# Finding the pressure at which WSnO5 (I4mm) reaches a target volume per atom

This search varies the pressure for WSnO5 (I4mm) until its volume per atom comes within 0.090 Å³ of 18.089 Å³. Each run uses SevenNet-l3i5 in SevenNet. Runs are possible only at 0, 3, 6 and 9 GPa.

Starting at 0 GPa, the calculation returns 19.252 Å³. With the value too high, the search turns to 6 GPa, because pressure lowers the volume per atom. The run gives 18.039 Å³.

The result is close enough to the target of 18.089 Å³. The search stops here. Interpolation between the runs gives about 5.75 GPa for exactly 18.089 Å³.